Target: a density of states near the Fermi level of 0.286 states/eV per atom, within 0.020 states/eV per atom. Candidates: 12 crystals of space group R3m that contain nitrogen. Method: r2SCAN+rVV10 in VASP, one candidate at a time. The following table gives the known mean nearest-neighbour distance of the candidates. All values are from earlier calculations.

| candidate | mean nearest-neighbour distance (Å) |
|---|---|
| Ge3N2 | 2.110 |
| AlGaSbN | 2.103 |
| In2B3PN4 | 1.757 |
| Zr3N2 | 2.267 |
| AlBAsN | 1.884 |
| Mo3N2 | 2.155 |
| ZrTaCN | 2.232 |
| Hf3N2 | 2.239 |
| Ga3In2As4N | 2.361 |
| Al2B3PN4 | 1.693 |
| AlGaAsN | 2.030 |
| BSbN2 | 1.727 |

Earlier results for crystals of space group R3m that contain nitrogen show that those with a larger mean nearest-neighbour distance mostly have a higher density of states near the Fermi level. This guides the choice. Candidate 1 is AlBAsN, with a result of 0.141 states/eV per atom. The result is below the target. Next is AlGaAsN, whose mean nearest-neighbour distance is larger, at 2.030 Å. It gives 0.209 states/eV per atom. By a straight line through the last two points, the target lies at a mean nearest-neighbour distance near 2.195 Å. We pick ZrTaCN, with 2.232 Å. It gives 0.289 states/eV per atom. This is the one that was looked for. The search stops after three runs.